### Screening crystals of three elements for a given band gap

One candidate at a time, PBEsol calculations in CP2K 2026.2 give the band gap of 10 crystals of three elements, until one reaches 2.76 eV within 0.10 eV. Each crystal structure had been relaxed with r2SCAN beforehand. The mean atomic mass of each candidate is already known and listed below.

| candidate | mean atomic mass (u) |
|---|---|
| LuTaO4 (Immm) | 70.0 |
| TaVB4 (Pmma) | 45.9 |
| GeSn4Te5 (R-3m) | 118.5 |
| HfSnO4 (Cm) | 60.2 |
| SnSiO4 (P-6m2) | 35.1 |
| HfGeO4 (R-3m) | 52.5 |
| TaPt7Si8 (Pm) | 110.7 |
| TiSnO3 (P2_1/m) | 42.9 |
| Nb3Ga2W3 (R32) | 121.2 |
| WSiGe (C2/m) | 94.9 |

Among crystals of three elements, a higher mean atomic mass has mostly gone with a smaller band gap in earlier results, and the search uses this. First comes TiSnO3, whose band gap is 2.02 eV. Since the value falls short of the target, SnSiO4 follows, with a lower mean atomic mass of 35.1 u. It yields 2.75 eV. With a value this close to the target of 2.76 eV, this crystal is the answer, found after two runs.